This part asks at which share of Ti replaced by Nb the density of Ti3Al5Co4 (Pm) comes to 6.344 g/cm³, with a tolerance of 0.050 g/cm³. To answer this, calculations were run with SevenNet-0 in SevenNet 0.13.0. Calculations can only be carried out at the following settings: 0, 33.3, 66.7 and 100 %.

Starting at 66.7 %, the calculated value is 5.990 g/cm³. This is too low, and one run alone does not show which way to go, so a second run is made at 100 %. It gives 6.345 g/cm³. This value is within the tolerance, so 100 % is the answer, with 6.345 g/cm³. In total, two runs were needed. If the runs are interpolated, the setting for exactly 6.344 g/cm³ comes out as about 99.9 %.